Question: which of 12 crystals that contain sodium has a volume per atom of 36.529 Å³, within 0.900 Å³? The volume per atom is calculated for one candidate at a time with PBE in Quantum ESPRESSO 7.5. For guidance, the table gives the already known mean atomic mass of every candidate.

```
candidate      structure  mean atomic mass (u)
Na5CoSO2          P4/mmm                    26
Na4HCl3            Pm-3m                    25
NaLiTe2         P6_3/mmc                    71
KNaO        half-Heusler                    26
Cs2Na2TeS         P2_1/m                    79
Cs2NaCrF6          Fm-3m                    45
NaSc2CuO4           C2/m                    30
NaGaO2            P4/mmm                    31
NaLiBi2F12          R-3m                    42
NaGe2          CdI2 type                    56
BaNa4S2Br2        P4/mmm                    50
NaBi2        cubic Laves                   147
```

For crystals that contain sodium, earlier results link a higher mean atomic mass to a larger volume per atom in most cases. The choice of candidates follows that trend.

A first calculation for NaGe2 returns 24.362 Å³.

Too low. Moving to a higher mean atomic mass, the next candidate is Cs2Na2TeS (79 u), which gives 36.189 Å³.

Since this crystal fits, the search stops after two runs.